The goal is a lattice parameter a of 6.14 Å for LiMgAs (half-Heusler), with a tolerance of 0.03 Å. We vary the share of As replaced by Bi and calculate each case with PET-OMAD-S in UPET. Runs can only be made at 0, 25, 50, 75 and 100 %.

Our first run is at 25 %. It yields 6.30 Å. That is too high. One run does not show which way to go, so a second run follows at 0 %. It gives 6.15 Å. We are now within the tolerance, and the search is complete.